Finding the biaxial strain in the (001) plane that gives Li2FeTe2 (P-4m2) a chosen volume per atom

I want to find the biaxial strain in the (001) plane at which Li2FeTe2 (P-4m2) has a volume per atom of 24.18 Å³, within 0.02 Å³. For this I use PBEsol in VASP. Runs are possible at -1, -0.5, 0 and +0.5 %, and at no other settings.

To start, I take 0 % and get 24.44 Å³.

The value so far is too high. Since stretching a crystal usually gives it more volume, I move to −0.5 %, which gives 24.32 Å³.

From a straight line through the two latest points I estimate about −1.08 %. So I run at −1 %, the nearest setting available, and find 24.19 Å³.

That is within the tolerance, so I stop here.